Which of 11 crystals that contain titanium has a formation energy of -0.44 eV/atom, within 0.09 eV/atom? The formation energy is calculated with r2SCAN in the unnamed plane-wave code, one candidate at a time. The table lists the mean nearest-neighbour distance of each candidate from earlier calculations.

```
candidate           mean nearest-neighbour distance (Å)
TiTaSi4 (F222)                                    2.533
LiTiO2 (R3m)                                      2.055
Ti3GeO8 (P4/mmm)                                  2.067
TiNbSi (P-62m)                                    2.579
TiCuRuW (P4mm)                                    2.588
TiNbRu2O8 (Cmmm)                                  1.974
TiNb2MoN4 (P3m1)                                  2.182
HfTi2WO8 (Cm)                                     1.901
TiPt8 (I4/mmm)                                    2.726
MgTi2PbO6 (Pmm2)                                  1.925
Ba2TiPbO6 (P4/mmm)                                2.184
```

The choice among crystals that contain titanium is guided by earlier results. Within crystals that contain titanium, a larger mean nearest-neighbour distance mostly comes with a higher formation energy. The first candidate is HfTi2WO8, with a formation energy of -3.03 eV/atom. The target lies above this value, so TiCuRuW, at a larger mean nearest-neighbour distance of 2.588 Å, is calculated next: -0.11 eV/atom. The last two results, joined by a straight line, point to a mean nearest-neighbour distance of about 2.510 Å. TiTaSi4, at 2.533 Å, is the closest left and gives -0.50 eV/atom. This crystal satisfies the target, and no further candidates are needed.